Volume per atom of HfPtSi (half-Heusler) as a function of biaxial strain in the (111) plane

The aim is to set the biaxial strain in the (111) plane so that HfPtSi (half-Heusler) reaches a volume per atom of 18.743 Å³, to within 0.030 Å³. Calculations with vdW-DF-cx in SIESTA are used for this. Bear in mind that the runs are limited to -1.5, -0.75, 0, +0.75 and +1.5 %.

We start at +1.5 %. The result is 18.917 Å³. So far the value is too high. Since stretching a crystal usually gives it more volume, the search moves to 0 %. The result is 18.594 Å³.

From the last two runs, a linear estimate gives roughly +0.69 %. The closest setting we can use is +0.75 %. There the value is 18.755 Å³. This is within the tolerance, so the search ends.

Here are all the runs from this section, listed in the order they were made.

| strain (%) | volume per atom (Å³) |
|---|---|
| 1.5 | 18.917 |
| 0 | 18.594 |
| 0.75 | 18.755 |